The aim was to find which of 9 crystals of space group R-3 that contain oxygen has a maximum atomic spin moment of 2.5 μB, within 0.1 μB. Candidates were calculated one after another using PBE in Quantum ESPRESSO. For each candidate, the volume per atom has been calculated previously. The values are collected below.

| candidate | volume per atom (Å³) |
|---|---|
| VMnO3 | 10.33 |
| Ca2LaRuO6 | 14.33 |
| Sr2LaRuO6 | 15.09 |
| Ba2LaIrO6 | 16.10 |
| Na2LiOs2O6 | 11.24 |
| ScFeO3 | 11.12 |
| LaTiO3 | 13.96 |
| Ba2LaRuO6 | 16.02 |
| TiCoO3 | 10.31 |

The search is guided by a trend seen in earlier results for crystals of space group R-3 that contain oxygen. In these, a larger volume per atom is mostly accompanied by a smaller maximum atomic spin moment.

1. The first calculation, for Ba2LaRuO6, gave 1.5 μB.
2. The last result fell short of the target. We therefore moved to a smaller volume per atom and calculated LaTiO3 (13.96 Å³), obtaining 0.6 μB.
3. For LaTiO3, the result went in the wrong direction. The volume per atom alone therefore does not settle the outcome. With the result below the target, we turned to TiCoO3, whose volume per atom of 10.31 Å³ is smaller. It yielded 2.4 μB.

It is therefore the crystal that was looked for. The search required three runs.